For K2NbSbO6 (P4/mmm), the biaxial strain in the (001) plane is sought at which the minimum direct gap comes to 1.191 eV, with a tolerance of 0.020 eV. The runs are WC calculations performed in SIESTA 5.4.2. The calculations were performed on structures relaxed beforehand with PBEsol. The available runs are restricted to -2.4, -1.6, -0.8 and 0 %, and no intermediate settings can be computed.

At −1.6 %, the first calculation yields 1.322 eV. This exceeds the target. To establish which way the value changes, a second run is made at 0 %, with the result 1.065 eV. From a linear estimate based on the last two runs, the target lies at about −0.78 %. The next run is therefore made at −0.8 %, the nearest available setting, and gives 1.196 eV. This value meets the target of 1.191 eV within the tolerance, and no further run is needed.